# Tuning the electronic permittivity of ZnTe (zinc blende) by share of Zn replaced by Be

Using VASP with PBEsol, runs at several values of the share of Zn replaced by Be are made until the electronic permittivity of ZnTe (zinc blende) is within 0.1 of 8.6. Runs are available only at the following settings: 25, 50, 75 and 100 %.

The first run, at 50 %, gives 8.2.

Too low so far. To find out which way to move, a second run is done at 100 %, with a result of 7.5.

The last two runs, joined by a straight line, give an estimate of about 21 %. The next run therefore goes to 25 %, the nearest available setting, giving 8.6.

This is close enough to 8.6, so no further runs are needed.